Here is how I found the share of Mg replaced by Cd at which MgZnO2 (P3m1) has a lattice parameter a of 3.34 Å, to within 0.01 Å. All runs were done with PBEsol in SIESTA. Bear in mind that the calculations can be set up at 0, 33.3, 66.7 and 100 % and at no other settings.

My starting point was 0 %, and the result there was 3.29 Å.

Because the run at the end of the range already gave too low a value, the remaining candidates all lay on one side of it. Of those, 66.7 % was next, and it gave 3.37 Å.

A linear estimate from the last two runs gives roughly 42 %, and since 33.3 % is the nearest available setting, I ran that and obtained 3.33 Å.

Since this lies within the tolerance, the search was complete after three runs.